# Matching a target band gap within crystals of three elements

We ask which of 14 crystals of three elements has a band gap of 1.812 eV, within 0.300 eV, and calculate the band gap one candidate at a time with HSE06 in VASP. A relaxation with PBEsol precedes these calculations and fixes the structures. The known mean atomic mass of all candidates appears in the table below.

| candidate | mean atomic mass (u) |
|---|---|
| K4TiO4 (P-1) | 29.81 |
| Al2CdSe4 (I-4) | 68.89 |
| BiSbTe4 (C2/m) | 140.19 |
| In3P2N (P3m1) | 70.07 |
| MgTiO3 (R32) | 24.03 |
| Ga2SbAs (P-4m2) | 84.03 |
| MgZnTe2 (P3m1) | 86.22 |
| ScAlO3 (R32) | 23.99 |
| BiSbS3 (C2/m) | 85.38 |
| GeSn4C3 (P-43m) | 72.94 |
| Cs2TiF6 (P-3m1) | 47.52 |
| Ge2OF5 (C2/m) | 32.03 |
| Al4SbP3 (P-43m) | 40.33 |
| Ga2SbAs (P3m1) | 84.03 |

Earlier results for crystals of three elements show that those with a higher mean atomic mass mostly have a smaller band gap. This guides the choice of candidates.

1. Our first calculation, on Cs2TiF6, returns 7.171 eV.
2. The result exceeds the target. We therefore pick BiSbTe4, whose mean atomic mass is higher at 140.19 u, and obtain 0.000 eV.
3. The result falls short of the target. We therefore pick MgZnTe2, whose mean atomic mass is lower at 86.22 u, and obtain 2.240 eV.

After three runs, the search ends without a match. The results so far and the search rule place the mean atomic mass of the wanted crystal between 86.22 u and 140.19 u, yet none of the untried candidates falls in that range. The closest result belongs to MgZnTe2, at 2.240 eV.